Which of 13 crystals of three elements has a minimum optical phonon frequency of 156.6 cm⁻¹, within 5.0 cm⁻¹, was determined by calculating the minimum optical phonon frequency of the candidates one by one with PBEsol in the unnamed code.

The following table lists the candidates together with their bulk modulus, taken from earlier calculations.

```
candidate,bulk modulus (GPa)
InCu6Sn (Fm-3m),132.8
ZrZnO3 (R-3),165.7
MoSi2C3 (P3m1),224.6
MgHg4Se5 (I-4m2),50.3
Zn2SeS (P-4m2),71.5
GaNi5P (P4/mmm),211.7
Si3CO8 (C2),32.9
GaCuO2 (Pna2_1),98.6
Sc4GaPt3 (R-3m),131.7
Ga3InSb4 (P3m1),47.9
Sr3Al2O6 (I4/mmm),130.6
WMoN2 (P-3m1),396.8
ZrHfN2 (P-6m2),271.5
```

Earlier results for crystals of three elements show that those with a higher bulk modulus mostly have a higher minimum optical phonon frequency. This trend was used to guide the choice of candidates.

1. For InCu6Sn, the first candidate, the minimum optical phonon frequency was calculated as 75.9 cm⁻¹.
2. The value being below the target, the next candidate was ZrHfN2, which has a higher bulk modulus (271.5 GPa). It gave 155.5 cm⁻¹.

This crystal matches the target of 156.6 cm⁻¹ within the tolerance and was accordingly taken as the result of the search.